**Crystals of space group Cmmm: matching a target mean nearest-neighbour distance**

Among 15 crystals of space group Cmmm, one with a mean nearest-neighbour distance of 2.6282 Å is sought. The tolerance is 0.0400 Å. Candidates are calculated one after the other with PET-OMat-S in UPET. The table below gives the known mean atomic mass of each candidate.

\begin{tabular}{lr}
\hline
candidate & mean atomic mass (u) \\
\hline
TaAlSe2O2 & 66 \\
Al8CoNiRh2Ru4 & 59 \\
WSiGe & 95 \\
ZrNb3 & 92 \\
Mo8N5 & 64 \\
CoNiF4 & 32 \\
CuPd3 & 96 \\
SnTeO4 & 52 \\
HfW2N & 140 \\
HfMo2N & 96 \\
VW & 117 \\
ZrTi2NbB8 & 31 \\
Mn2Ni2N & 48 \\
MnSiO4 & 25 \\
HfTi & 113 \\
\hline
\end{tabular}

Earlier results for crystals of space group Cmmm show a trend. Those with a higher mean atomic mass mostly have a larger mean nearest-neighbour distance. This guides the choice. The rule applies only to crystals of space group Cmmm. A first calculation for Al8CoNiRh2Ru4 gives 2.5503 Å. The result is below the target. So a crystal with a higher mean atomic mass comes next: TaAlSe2O2, at 66 u. It yields 2.2040 Å. The value for TaAlSe2O2 lies further off than before. Other things besides the mean atomic mass matter. The search proceeds. Since the value falls short of the target, the next candidate is VW, whose mean atomic mass is higher at 117 u. Its result is 2.6496 Å. That is the crystal looked for. No further candidates are needed.